### Worked example: the biaxial strain in the (001) plane at which KMgF3 (cubic perovskite) reaches a given volume per atom

For KMgF3 (cubic perovskite) we seek the biaxial strain in the (001) plane that brings its volume per atom to 13.03 Å³, allowing a tolerance of 0.02 Å³. The calculations are run with PBEsol in SIESTA 5.4.2. It should be borne in mind that the computations are limited to 0, +0.8, +1.6 and +2.4 %.

We begin at 0 % and obtain 12.71 Å³.
It is known that stretching a crystal usually gives it more volume. With the present result too low, that points us towards +1.6 %, and the calculation there gives 13.02 Å³.
That result is close enough to the target of 13.03 Å³, and the search ends after two runs.